I wanted to find the biaxial strain in the (10-10) plane at which the maximum atomic spin moment of BaMnO3 (P6_3/mmc) reaches 2.705 μB, within 0.006 μB, using PBEsol calculations in VASP 6.6.1. In this setup, runs are possible only at -2, -1, 0, +1 and +2 %.

I began with a run at 0 %, which gave 2.686 μB. With the value too low and only one run done, I chose +1 % as a probe. It gave 2.704 μB. The result lies within the tolerance of the target, so no further runs are needed.